Target: a maximum zone-centre phonon frequency without LO shift of 431.4 cm⁻¹ for BaYSe2F (P4/mmm), within 0.7 cm⁻¹. To get there, the biaxial strain in the (001) plane is changed and each run is calculated in Quantum ESPRESSO with PBEsol. We can set up runs at -3, -2, -1 and 0 % and at no other setting.

First run at -3 %: 417.6 cm⁻¹. Too low on the first run, which already used an extreme setting. The remaining choices all lie on one side. Trying -2 %: 422.6 cm⁻¹. On a linear estimate the target lies at about -0.2 %. The closest setting that can be run is 0 %: 431.2 cm⁻¹. This meets the target of 431.4 cm⁻¹. Search ends.